Calculations with MS2 in VASP are used to determine the pressure at which GaCuCl4 (Cmmm) has a band gap of 0.526 eV, to within 0.010 eV. All calculations start from crystal structures that were first relaxed with PBEsol. No settings other than 0, 2, 4, 6 and 8 GPa were considered in the runs.

A first calculation at 0 GPa gives a value of 0.353 eV. With the extreme setting already giving too low a value, the search can only proceed in one direction. The next run therefore uses 2 GPa, and the value it gives is 0.443 eV. From a linear estimate based on the last two runs, the target should lie near 3.8 GPa. A run at the nearest available setting, 4 GPa, gives 0.526 eV. The value falls within the tolerance, and the search stops here, having used three runs.